Among 14 crystals of space group Cm that contain nitrogen, I searched for one whose band gap equals 2.351 eV to within 0.090 eV, using r2SCAN+rVV10 calculations in VASP, one candidate at a time. The structures used here are those obtained from an earlier relaxation with PBE+D3(BJ). The mean atomic mass of each candidate is already known and is listed in the following table.

| candidate | mean atomic mass (u) |
|---|---|
| Al2InBN4 | 29.5 |
| GaB3SbN3 | 33.2 |
| NbWN2Cl2 | 62.6 |
| GaB3PN3 | 21.9 |
| AlB7N8 | 13.4 |
| ScAl2BN4 | 20.7 |
| ScB7N8 | 14.5 |
| Al2GaBN4 | 23.8 |
| Ta2PdBr3N3 | 83.3 |
| InBSbN | 65.3 |
| NbWI2N2 | 93.1 |
| Al2BAsN4 | 24.5 |
| InBBiN | 87.2 |
| NbWBr2N2 | 77.4 |

For crystals of space group Cm that contain nitrogen, earlier calculations show that the band gap mostly falls as the mean atomic mass rises: a higher mean atomic mass usually comes with a smaller band gap. This guided my choice.

For the first candidate, Ta2PdBr3N3, the calculation gives 0.745 eV. To raise the result, I turned to GaB3SbN3, which has a lower mean atomic mass of 33.2 u. Its result is 0.229 eV. This does not follow the rule of thumb: GaB3SbN3 lies further from the target. The mean atomic mass alone therefore does not decide the result, and I continued. To raise the result, I turned to ScB7N8, which has a lower mean atomic mass of 14.5 u. Its result is 1.406 eV. Because this is too low, I picked AlB7N8 next, with a lower mean atomic mass (13.4 u). The calculation yields 2.299 eV. That is within the tolerance of the target, and I stopped the search at this crystal.